Objective: the biaxial strain in the (100) plane at which Zn2GaCuTe4 (I-42m) has a maximum zone-centre phonon frequency without LO shift of 200.06 cm⁻¹, to within 0.40 cm⁻¹. Method: HSE06 as implemented in the unnamed code. Calculations are available only at the following settings: -1.6, -0.8, 0, +0.8 and +1.6 %.

An initial run at 0 % gives 203.00 cm⁻¹. The value exceeds the target, and the direction of change is not yet known. A run at −1.6 % gives 208.48 cm⁻¹. From a straight line through the last two runs, the target lies at about +0.86 %. The run at +0.8 %, the closest available setting, gives 201.42 cm⁻¹. A linear fit to the two most recent results places the target near +1.26 %. At +1.6 %, the nearest setting available, the result is 199.83 cm⁻¹. This agrees with the target within the tolerance. The search ends after four runs.